## Screening crystals of two elements by Young's modulus

Here the question is which of 12 crystals of two elements reaches a Young's modulus of 30 GPa, within 4 GPa. We answer it by calculating one candidate after another with PET-OMAD-S in UPET. Previous calculations fix the mean nearest-neighbour distance of every candidate. The table below gathers these results.

| candidate | mean nearest-neighbour distance (Å) |
|---|---|
| ZrS (rock salt) | 2.5823 |
| Ta3Au (Fm-3m) | 2.8219 |
| InRh (CsCl type) | 2.7612 |
| Si9Sn (I-4m2) | 2.3822 |
| Ta3Nb (P4/mmm) | 2.8405 |
| AgSe3 (P4/mmm) | 2.5760 |
| Ti3Al (Cu3Au type) | 2.8345 |
| Al2O3 (Cmc2_1) | 1.7323 |
| CsNa2 (P6_3/mmc) | 4.0388 |
| Te3Se (Im-3m) | 3.0609 |
| RuS2 (Pa-3) | 2.2424 |
| PtS (P4_2/mmc) | 2.3056 |

The search draws on a trend among crystals of two elements: in earlier results, those with a larger mean nearest-neighbour distance mostly show a lower Young's modulus.

First in line is ZrS, with a calculated Young's modulus of 124 GPa.

To bring the result down, the next candidate is Te3Se, whose mean nearest-neighbour distance of 3.0609 Å is larger. It gives 27 GPa.

The search therefore ends with this crystal, after two runs.